It was to be found which of 8 crystals that contain lanthanum reaches a density of states near the Fermi level of 0.21 states/eV per atom, within 0.04 states/eV per atom. For this, the candidates were calculated one at a time with PBEsol, using Quantum ESPRESSO. From earlier calculations, the following values of mean nearest-neighbour distance are available for the candidates:

| candidate | structure | mean nearest-neighbour distance (Å) |
|---|---|---|
| La2Hg | I4/mmm | 3.2994 |
| LaNi2As2 | P4/nmm | 2.5391 |
| LaNiSi2 | Cmcm | 2.5187 |
| LaB2C2 | P4/mbm | 1.7874 |
| NaLaPb2O6 | P4/mmm | 2.2716 |
| La2GaRuO6 | P4/mmm | 2.0984 |
| LaCoAgGe2 | I-4m2 | 2.6431 |
| LaCd | CsCl type | 3.3447 |

The candidates were chosen with the help of earlier results for crystals that contain lanthanum, in which a larger mean nearest-neighbour distance mostly goes together with a higher density of states near the Fermi level.

1. The search was started with LaNiSi2, which gave 0.43 states/eV per atom.
2. The result exceeded the target, and NaLaPb2O6, whose mean nearest-neighbour distance was 2.2716 Å, was chosen for its smaller mean nearest-neighbour distance. It gave 0.19 states/eV per atom.

This lies within the tolerance, and the search was stopped after two runs, with this crystal as the result.